We look for a formation energy of −0.6416 eV/atom, to within 0.0400 eV/atom, among 13 crystals of space group Pm, calculating the candidates one by one with PBE+D3(BJ) in VASP 6.6.1. Before starting, we gather the volumes per atom of the candidates from earlier calculations, as shown in the table below.

```
candidate,volume per atom (Å³)
ZrHf3Te2Se6,25.563
Sn4Te5SeS2,27.431
Bi2Sb6Te10SeS,30.754
Bi2Sb2Te5S,31.247
GaIn3TeSe3,29.403
HfSn3Se3S5,23.632
ReMo3S8,17.117
Sb4SeS3I4,29.330
Nb2W2SeS7,18.295
ZrHfP2Cl2,22.770
Bi2Sb2Te3Se3,29.779
HfPtTe2Se2,24.404
W2Mo2Se7S,19.508
```

Within crystals of space group Pm, earlier results show the volumes per atom and formation energies mostly rising together, with a larger volume per atom usually meaning a higher formation energy. This is what guides our choice.

We start with Bi2Sb2Te3Se3, which gives −0.2445 eV/atom. Too high, so we move to a smaller volume per atom and try HfPtTe2Se2 (24.404 Å³). Its result is −0.6456 eV/atom. This is the crystal we were looking for, and the search ends here.